### Setting the strain normal to the plane of GaInSb2 (P3m1) through the biaxial strain in the (0001) plane

At which biaxial strain in the (0001) plane does the strain normal to the plane of GaInSb2 (P3m1) reach 0.81 %, within 0.09 %? rSCAN calculations in VASP answer this. Calculations are available only at the following settings: -2, -1, +1 and +2 %.

Starting at -1 %, the value comes out as 0.58 %.

The value so far is too low. Since a crystal that is stretched in a plane usually gets thinner across it, the next run uses -2 %, which gives 1.02 %. The search ends without a setting that meets the target. The settings -2 % and -1 % are adjacent, and their results enclose 0.81 %, yet both lie outside the tolerance. Of the two, -2 % comes closest with 1.02 %. Interpolating linearly gives about -1.5 %.